# Search among crystals that contain oxygen for a target Young's modulus

The question was which of 9 crystals that contain oxygen had a Young's modulus of 123.31 GPa, within 6.00 GPa. It was answered by SevenNet-0 calculations in SevenNet 0.13.0, one candidate after another. Earlier calculations had already given the volume per atom for every candidate, as shown in the following table.

| candidate | structure | volume per atom (Å³) |
|---|---|---|
| Ca4BiSbO | Cmcm | 26.6 |
| EuNb2O6 | P4/mmm | 14.3 |
| Zr2HfSi3O12 | P2 | 16.5 |
| HfTiTaRuO8 | P-1 | 11.7 |
| MoSiO4 | Cmmm | 9.8 |
| TiMnZnO4 | Imma | 11.6 |
| LuGaO3 | C2/m | 13.2 |
| Mg3ZnO4 | P2/m | 9.8 |
| K6IBrO2 | P4/mmm | 30.2 |

The choice of the next candidate was guided by earlier results for crystals that contain oxygen: in these, a larger volume per atom was mostly found together with a lower Young's modulus.

First, Zr2HfSi3O12 was calculated, giving 62.72 GPa. The result was below the target, and the next candidate was chosen with a smaller volume per atom. This was MoSiO4 (9.8 Å³), which gave 217.98 GPa. From the last two results, a straight line pointed to a volume per atom of about 13.9 Å³. The remaining crystal closest to this was EuNb2O6, with 14.3 Å³. Its result was 137.45 GPa. No crystal was found. Over three runs, the computed values, together with the search rule, narrowed the expected volume per atom to the range from 14.3 Å³ to 16.5 Å³. No untried candidate lay in this range. The closest computed value was 137.45 GPa, for EuNb2O6.